Finding the pressure that gives GeO2 (rutile) a wanted density

Using rigid-ion Morse in LAMMPS 22 Jul 2025, we calculate the density of GeO2 (rutile) at several values of the pressure until it reaches 6.21 g/cm³, within 0.01 g/cm³. Calculations are available only at 0, 2.5, 5, 7.5 and 10 GPa, so the answer has to be chosen from among these settings.

A first calculation at 5 GPa yields 6.26 g/cm³.

As the value we have is too high, we use the fact that pressure raises the density to decide where to go next. This points to 2.5 GPa, for which the calculation gives 6.21 g/cm³. This meets the target of 6.21 g/cm³ within the tolerance, which ends the search.